**Search among crystals of four elements for a target elastic constant C12**

Which of 9 crystals of four elements has an elastic constant C12 of 99 GPa, within 4 GPa? I calculated the elastic constant C12 with PET-OMat-S in UPET, one candidate at a time.

Values of the mean nearest-neighbour distance from earlier calculations are available for all candidates. They are listed here.

```json
[
  {"candidate": "BeAl2SiN4 (I-42m)", "mean nearest-neighbour distance (Å)": 1.8061},
  {"candidate": "AlCo4Ni2Pt (R-3m)", "mean nearest-neighbour distance (Å)": 2.4192},
  {"candidate": "AlBiAsP (P3m1)", "mean nearest-neighbour distance (Å)": 2.5417},
  {"candidate": "ZnCdSeS (P3m1)", "mean nearest-neighbour distance (Å)": 2.4440},
  {"candidate": "Al3BiSbAs (P3m1)", "mean nearest-neighbour distance (Å)": 2.6108},
  {"candidate": "Si6Ge7Sn2C (P3m1)", "mean nearest-neighbour distance (Å)": 2.3664},
  {"candidate": "Sc6AlGaC2 (P4/mmm)", "mean nearest-neighbour distance (Å)": 2.4331},
  {"candidate": "Na2LaBiSb (P4/nmm)", "mean nearest-neighbour distance (Å)": 3.0578},
  {"candidate": "CaFe2PbO6 (P4/mmm)", "mean nearest-neighbour distance (Å)": 2.0887}
]
```

For crystals of four elements, earlier results indicate that a larger mean nearest-neighbour distance mostly goes with a smaller value of elastic constant C12, and I chose the candidates with this in mind.

My first calculation was for Al3BiSbAs. The result is 30 GPa.

Since the result is too low, the next candidate has a smaller mean nearest-neighbour distance. I chose CaFe2PbO6 (2.0887 Å), which gives 86 GPa.

That is too low, so I turned next to a crystal with a smaller mean nearest-neighbour distance: BeAl2SiN4, whose mean nearest-neighbour distance is 1.8061 Å. It gives 141 GPa.

I made three runs in total and did not find the crystal I was looking for. By the rule behind the search and the values obtained, its mean nearest-neighbour distance should lie between 1.8061 Å and 2.0887 Å. None of the candidates left untried falls in that window. The nearest value came from CaFe2PbO6, with 86 GPa.